Among 12 crystals of space group F-43m, I looked for a formation energy of -0.920 eV/atom to within 0.100 eV/atom, calculating one candidate at a time with SCAN in VASP.

Before choosing, it helps to look at the mean nearest-neighbour distance of the candidates, which earlier calculations have already supplied. The table below gathers them.

| candidate | mean nearest-neighbour distance (Å) |
|---|---|
| Mg4TiSiO8 | 1.828 |
| CaMgCo4S8 | 2.319 |
| AgAu2Sn | 2.896 |
| Ni2AgSn | 2.655 |
| TiSiO4 | 1.646 |
| LiMgAuSn | 2.834 |
| SiGeO4 | 1.619 |
| BaSrHfGeO6 | 2.113 |
| MgCdAuSn | 2.983 |
| ZrSiO4 | 1.672 |
| ZrSi4GeN8 | 1.895 |
| CsKB6H6 | 1.496 |

Among crystals of space group F-43m, earlier results suggest that a larger mean nearest-neighbour distance mostly goes with a higher formation energy. That gave me a way to choose. I began with TiSiO4 and got -3.160 eV/atom. The value is too low, so the next candidate has a larger mean nearest-neighbour distance: Ni2AgSn, at 2.655 Å, giving 0.158 eV/atom. By a straight line through the last two points, the target should lie at a mean nearest-neighbour distance near 2.327 Å. I chose CaMgCo4S8 (2.319 Å) and got -0.863 eV/atom. So this is the crystal the search was meant to find.